### Tuning the pressure to reach a chosen lattice parameter a in TaSi5Ge6 (P-4m2)

Which pressure brings the lattice parameter a of TaSi5Ge6 (P-4m2) to 3.8718 Å? We accept anything within 0.0050 Å. To find out, we run PBEsol in Quantum ESPRESSO 7.5. There are runs at 0, 2, 4 and 6 GPa. Those are the only settings we can use.

Start with 0 GPa. The value comes out at 3.9074 Å.

Right now we are too high. From physics, pressure usually shortens the lattice parameters. So the next run should use 2 GPa. That run gives 3.8730 Å.

This is close enough to 3.8718 Å. We are done, after two runs.